## Biaxial strain in the (100) plane required for a target in-plane stress in NiPtSi2 (Pmn2_1)

Search over biaxial strain in the (100) plane for NiPtSi2 (Pmn2_1). Goal: in-plane stress -2.892 GPa ± 0.300 GPa. Each run uses MACE-MPA-0 in MACE. Runs are available only at -1.6, -0.8, +0.8 and +1.6 %.

The first run, at +0.8 %, gives 1.400 GPa. The value is too high. Since more stretching needs more tensile stress, the next setting is -0.8 %, which gives -1.442 GPa.

From a straight line through the two latest results, the target is expected near -1.62 %. At -1.6 %, the nearest setting available, the result is -2.922 GPa. This is within tolerance. The search ends.